### A search of titanium vacancies for a prescribed defect formation energy

One of 11 titanium vacancies is to be identified whose defect formation energy comes to 3.605 eV, within 0.100 eV. The candidates are calculated in turn with PET-OMAD-S in UPET.

For each candidate, the table below gives the outward shift of the neighbours obtained in previous calculations.

| candidate | crystal structure | defect | mean outward shift of neighbours (Å) |
|---|---|---|---|
| HfTi3Si4 | Pm | Ti vacancy (site 3 of 3), cell of 31 atoms | -0.08 |
| TiTaSi4 | F222 | Ti vacancy, cell of 35 atoms | -0.03 |
| TiNbSi4 | Amm2 | Ti vacancy, cell of 29 atoms | -0.09 |
| HfTi3CN | Amm2 | Ti vacancy (next to 1 C and 2 N), cell of 23 atoms | 0.11 |
| HfTi3C2N2 | Pmmm | Ti vacancy (next to 2 C and 4 N), cell of 31 atoms | 0.10 |
| HfTi3N4 | R-3m | Ti vacancy (site 2 of 2), cell of 31 atoms | 0.07 |
| Ti4CN3 | Cmmm | Ti vacancy (next to 2 C and 4 N), cell of 31 atoms | 0.04 |
| Ti2Al3Co3 | P-4m2 | Ti vacancy (next to 8 Al and 4 Co), cell of 31 atoms | -0.06 |
| ZrTiN2 | P4/mmm | Ti vacancy, cell of 31 atoms | 0.11 |
| Ti4CN | Cmmm | Ti vacancy (next to 1 C and 2 N), cell of 23 atoms | 0.09 |
| TiSiGe | Fdd2 | Ti vacancy, cell of 35 atoms | -0.04 |

Among titanium vacancies, a larger outward shift of the neighbours has mostly gone with a higher defect formation energy in earlier results, and the choice is made accordingly.

1. For the Ti vacancy in TiNbSi4, the first candidate, the calculation gives 2.650 eV.
2. The value lies below the target. Choosing a larger outward shift of the neighbours, the next candidate is the Ti vacancy in TiTaSi4 at -0.03 Å, giving 3.957 eV.
3. A straight line through the last two results places the target at an outward shift of the neighbours of about -0.05 Å. Of the remaining candidates, the Ti vacancy in Ti2Al3Co3 comes nearest (-0.06 Å), and it gives 1.544 eV.
4. A linear estimate from the last two results puts the target near an outward shift of the neighbours of -0.03 Å. The closest remaining candidate is the Ti vacancy in TiSiGe, with -0.04 Å, which yields 3.599 eV.

Since this crystal matches the target of 3.605 eV, the search concludes with it.